Search for the share of Cl replaced by H that brings the shear modulus of LiCl (rock salt) to 28 GPa, within 1 GPa. The values are calculated with PBE in Quantum ESPRESSO. Runs can be made only at 0, 25, 75 and 100 %. Settings in between cannot be run.

At 25 %, the first run gives 22 GPa. The result is below the target. To find the direction, a second run is made at 75 %. Result: 28 GPa. The target was 28 GPa. This result is within the tolerance, so the search ends.